The aim of this series is to determine at which pressure the mean nearest-neighbour distance of VMoSn2Se8 (P2/m) reaches 2.536 Å, within 0.002 Å. Calculations with rev-vdW-DF2 in VASP are used to answer this. Runs are possible at 0, 2, 4 and 6 GPa and at no other settings.

The initial run was made at 0 GPa and produced 2.560 Å. The value obtained so far is too high. Since pressure usually brings the atoms closer together, the next run was made at 4 GPa, which gives 2.537 Å. This lies within the tolerance of the target, and the search is concluded after two runs.